At which biaxial strain in the (001) plane does the strain normal to the plane of Bi2SeO2 (I4/mmm) reach -0.6 %, within 0.1 %? This is determined by calculations with MACE-MPA-0 in MACE. Only the settings -1.6, -0.8, +0.8 and +1.6 % are available for calculation.

Run 1, at -1.6 %: 1.4 %. The value so far is too high. Since a crystal that is stretched in a plane usually gets thinner across it, the next setting was taken on the side this indicates: -0.8 %, which gave 0.7 %. The last two runs, joined by a straight line, put the target near +0.69 %. At +0.8 %, the nearest available setting, -0.7 % is obtained. The value is within the tolerance, and the search was stopped here, after three runs.